The question addressed by these rev-vdW-DF2 calculations in VASP is at which pressure the lattice parameter c of ZnGeSeS (P-6m2) equals 15.84 Å, within a tolerance of 0.09 Å. Only the settings 0, 1.5, 3 and 6 GPa were available for the runs.

Starting from 0 GPa, the first result is 16.93 Å.

At this point the result is too high. It is known that pressure usually shortens the lattice parameters. This points the search toward 3 GPa, where the value is 15.79 Å.

The value is close enough to the target, and the search ends after two runs.

Interpolation between the calculated runs gives about 2.87 GPa as the setting for exactly 15.84 Å.